**The in-plane stress of Pb5Te4S (I4/mmm) as a function of biaxial strain in the (001) plane, with a search for a target value**

Using PBE in VASP 6.6.1, I searched for the biaxial strain in the (001) plane that gives Pb5Te4S (I4/mmm) an in-plane stress of 0.7 GPa, within 0.2 GPa. My calculations cover -1.5, -0.75, +0.75 and +1.5 % and nothing else.

My first run is at +1.5 % and yields 1.5 GPa. The value so far is too high. Since more stretching needs more tensile stress, I moved to -0.75 %, which gave -0.9 GPa. A linear estimate gives about +0.75 %. The nearest setting to that is +0.75 %, where the result is 0.8 GPa. This result is within the tolerance, which ends the search after three runs.

For reference, here are all of these runs in the order in which I carried them out.

```json
[
  {"strain (%)": 1.5, "in-plane stress (GPa)": 1.5},
  {"strain (%)": -0.75, "in-plane stress (GPa)": -0.9},
  {"strain (%)": 0.75, "in-plane stress (GPa)": 0.8}
]
```